This search looks for the share of Mg replaced by Hf at which the lattice parameter a of MgB2 (P6/mmm) comes to 3.1270 Å, within 0.0040 Å, using PBE in Quantum ESPRESSO 7.5. Our setup supports runs at 0, 33.3, 66.7 and 100 % only.

The search begins at 33.3 %, with a result of 3.1073 Å. The first result falls short of the target, but one point does not fix the direction. A run at 0 % gives 3.0706 Å. A straight line through the two latest results meets the target near 51 %, so the next run uses 66.7 % and returns 3.1269 Å. The target of 3.1270 Å is met within the tolerance, so no further run is needed.